# Finding the strain along [001] under uniaxial stress that gives BaSrTi2O6 (P4/mmm) a desired volume per atom

At which strain along [001] under uniaxial stress does the volume per atom of BaSrTi2O6 (P4/mmm) come to 12.315 Å³, within 0.008 Å³? We settle this by calculations with AM05 in SIESTA 5.4.2. Calculations are available only at the following settings: -0.8, 0, +0.8 and +1.6 %.

The first run, at 0 %, gives 12.264 Å³.

The value so far is too low. Since stretching a crystal usually gives it more volume, the next setting to try is +1.6 %, which gives 12.370 Å³.

A straight line through the last two runs reaches the target at about +0.77 %. The nearest available setting is +0.8 %, which gives 12.316 Å³.

With that, the target is met within the tolerance, and the search ends.